**Tuning the lattice parameter a of V2InAgO6 (P4/mmm) by pressure**

Runs with PBEsol in VASP search for the pressure that brings the lattice parameter a of V2InAgO6 (P4/mmm) to 3.745 Å, within 0.004 Å. The available settings are 0, 4, 8 and 16 GPa, and nothing in between can be run.

Run one: 0 GPa, giving 3.758 Å. Because pressure usually shortens the lattice parameters, a value that is too high calls for a move toward 8 GPa. There the result is 3.715 Å.

From the last two runs, a linear estimate gives roughly 2.4 GPa. 4 GPa is the nearest setting on offer, and it yields 3.736 Å. Between 0 GPa and 4 GPa, two neighbouring settings, the result passes 3.745 Å. Neither is close enough. 4 GPa is nearest, with 3.736 Å. By a straight line, the target would be reached at about 2.4 GPa.